### Finding the strain along the line at right angles to a shortest lattice vector under uniaxial stress that gives GaInS2 (single layer) the band gap we want

At what strain along the line at right angles to a shortest lattice vector under uniaxial stress does the band gap of GaInS2 (single layer) reach 2.00 eV, to within 0.02 eV? In this example we answer that question with PBE calculations in PySCF. Note for beginners: the structures were not relaxed with the same method. That step was done beforehand with PBEsol. We are limited to a fixed set of settings here, namely -1.5, 0, +1.5 and +3 %, so no other values can be chosen.

We begin at 0 %, which gives 1.97 eV.

Too low, then. One run alone does not show the direction, so we also run at -1.5 %, which gives 2.06 eV.

The search stops here without a setting that works. For -1.5 % and 0 %, which sit side by side among the available settings, the results lie either side of 2.00 eV but both fall outside the tolerance. The better of the two is 0 %, at 1.97 eV. A straight line between them crosses the target at about -0.5 %.